The mean nearest-neighbour distance of LiZnAs (half-Heusler) depends on the biaxial strain in the (001) plane. Using PBEsol in VASP, we search for the setting that brings it to 2.535 Å, within 0.002 Å. Each run must use one of the following settings: -3, -2, -1 and 0 %.

Starting at 0 %, the value comes out as 2.547 Å. The value obtained so far is too high. Since stretching a crystal usually moves its atoms apart, the next run uses -1 %, which gives 2.536 Å. This agrees with the target of 2.535 Å within the tolerance, which concludes the search after two runs.